A crystal with an effective electron mass of 0.92 mₑ, within a tolerance of 0.07 mₑ, is sought among 12 crystals of space group R3m. Calculations are performed one crystal at a time, with PBE in VASP.

Values of minimum direct gap from earlier calculations are given for all candidates in the following table.

```
candidate   minimum direct gap (eV)
Al4GaAs5                      1.122
AgNO3                         2.176
Zn4CdSe4S                     0.734
Al4GaSb5                      0.535
AlInCdO4                      1.066
Hf2SiGeO8                     4.463
Al4GaP5                       2.090
AlGa3As2P2                    0.955
BeHgS2                        0.822
Zr2Co2SbP                     1.040
NaNO3                         2.590
Al5SbAs2P2                    0.616
```

The choice of candidates is guided by earlier results for crystals of space group R3m, in which a larger minimum direct gap mostly goes with a larger effective electron mass.

Starting with BeHgS2, a value of 0.14 mₑ was obtained. Being below the target, the result points to a larger minimum direct gap. For Al4GaP5 (minimum direct gap 2.090 eV), the calculation gave 0.34 mₑ. To bring the value up, the next pick had a larger minimum direct gap. It was AgNO3, whose minimum direct gap was 2.176 eV, and the result was 0.95 mₑ. With this result inside the tolerance, the search among the crystals was concluded after three runs.